Here's a search through 16 films with (100) faces for a minimum direct gap of 2.76 eV (tolerance 0.10 eV). Each minimum direct gap is a PBEsol calculation in GPAW, done one candidate at a time. Here is the mean nearest-neighbour distance for each candidate, taken from earlier calculations:

```
candidate        crystal structure    film  mean nearest-neighbour distance (Å)
Ga2AsCl(100)                Pmn2_1   4.0 Å                                 2.42
ZrTiO4(100)                 Pmn2_1   7.8 Å                                 1.85
LiBeAs(100)                 P4/nmm  11.2 Å                                 2.38
SiGeN2O(100)                  P2_1   4.8 Å                                 1.67
AlInP2(100)                  P-4m2  10.0 Å                                 2.42
RbC2N3(100)                   Pbcm   8.6 Å                                 1.49
BaCaZr2O6(100)                Imm2  11.7 Å                                 2.10
Zn2GeSn2O8(100)               C2/m  15.6 Å                                 1.94
AlIn2As3(100)                I-4m2   8.4 Å                                 2.54
ZrS2(100)                   Pca2_1   9.6 Å                                 2.45
RbGeCl3(100)                P2_1/m  16.4 Å                                 2.52
GaIn2SbAs2(100)               Imm2   6.5 Å                                 2.56
MgZn4S5(100)                   I-4  17.1 Å                                 2.28
VZn2BAs4(100)                  I-4   5.3 Å                                 2.24
CuAgAs2S2(100)              Pmn2_1   5.7 Å                                 2.25
NaZnP(100)                  P4/nmm   8.0 Å                                 2.56
```

The earlier results for films with (100) faces point to a trend: a larger mean nearest-neighbour distance mostly goes along with a smaller minimum direct gap. That's what guides the choice here.

The first calculation is for AlIn2As3(100). It gives 1.07 eV.

Too low. Moving to a smaller mean nearest-neighbour distance, the next candidate is VZn2BAs4(100) (2.24 Å), which gives 0.37 eV.

VZn2BAs4(100) went in the opposite direction to what the mean nearest-neighbour distance suggested, so the mean nearest-neighbour distance is only a rough guide. Since the result is below the target, I picked a crystal with a smaller mean nearest-neighbour distance, SiGeN2O(100) with 1.67 Å, and got 2.80 eV.

So the answer is SiGeN2O(100), with 2.80 eV (2.76 eV wanted), found after three runs.